The question was which of 12 crystals of three elements has an effective electron mass of 0.32 mₑ, to within 0.02 mₑ. I calculated the effective electron mass for one candidate at a time with LDA in ABINIT 10.8.3. For the geometries, I used structures that had been relaxed with PBEsol beforehand.

The table below gives the minimum direct gap for each candidate, taken from earlier calculations.

| candidate | minimum direct gap (eV) |
|---|---|
| ZrSi5C6 (P3m1) | 0.69 |
| Ga3P2N (Cmc2_1) | 1.60 |
| Hg2IBr (I4mm) | 2.08 |
| BaZrO3 (cubic perovskite) | 3.32 |
| ScAl3O6 (R3) | 5.21 |
| BaTeO4 (F-43m) | 2.00 |
| GaAlN2 (I-42d) | 2.94 |
| Si2CO6 (C2) | 6.35 |
| Cs5RbI6 (P-3m1) | 3.64 |
| GaAlSb2 (I-42d) | 0.57 |
| HfSi5C6 (P3m1) | 1.08 |
| Al4SbAs3 (P3m1) | 0.47 |

Among crystals of three elements, a larger minimum direct gap usually goes with a larger effective electron mass, at least in earlier results. That steered which candidates I picked.

1. For GaAlSb2, the first candidate, the effective electron mass came out as 0.04 mₑ.
2. Since the result is below the target, I picked Ga3P2N, whose minimum direct gap is larger, at 1.60 eV. It came out at 0.35 mₑ.
3. Going by a straight line through the last two results, the target should lie at a minimum direct gap near 1.50 eV. I chose HfSi5C6 (1.08 eV), the closest of those not yet tried, and got 0.45 mₑ.
4. HfSi5C6 went the wrong way, contrary to the rule of thumb, which shows that the minimum direct gap is not the whole story. Since the result is above the target, I picked ZrSi5C6, whose minimum direct gap is smaller, at 0.69 eV. It came out at 0.31 mₑ.

This crystal fits the target, so no further candidates needed checking.